Using MACE 0.3.16 with MACE-MPA-0, we calculate the bulk modulus of one candidate at a time until one of the 11 crystals that contain lutetium comes within 5 GPa of 55 GPa.

From earlier calculations we already know the mean nearest-neighbour distance of every candidate. These values are collected in the following table.

| candidate | structure | mean nearest-neighbour distance (Å) |
|---|---|---|
| LuAuO2 | P6_3/mmc | 2.0852 |
| LuB3O6 | C2 | 1.4582 |
| K2LaLuS4 | C2/m | 2.8672 |
| LuMg2 | cubic Laves | 3.1568 |
| LuIn3 | Cu3Au type | 3.2511 |
| Lu2In3N5 | Immm | 2.3371 |
| LuGaIn2O6 | P-6m2 | 2.0852 |
| LaLuSe3 | Pnma | 2.8118 |
| Ba2LuTaO6 | P4/mmm | 2.2197 |
| LuCuO2 | R-3m | 1.9374 |
| LuGaPb | Imma | 2.9178 |

Earlier results for crystals that contain lutetium suggest a trend: a larger mean nearest-neighbour distance usually comes with a lower bulk modulus. The choice of candidates follows this trend.

We begin with LuB3O6, which gives 88 GPa.

Too high. We therefore choose LuCuO2, with a larger mean nearest-neighbour distance of 1.9374 Å, and obtain 130 GPa.

This is a reminder that mean nearest-neighbour distance is only a guide. The result for LuCuO2 went the wrong way, and the search goes on. To bring the result down, we pick a crystal with a larger mean nearest-neighbour distance, namely LaLuSe3 at 2.8118 Å. The calculation gives 55 GPa.

This crystal is the one we were looking for, since its result lies within the tolerance of the target.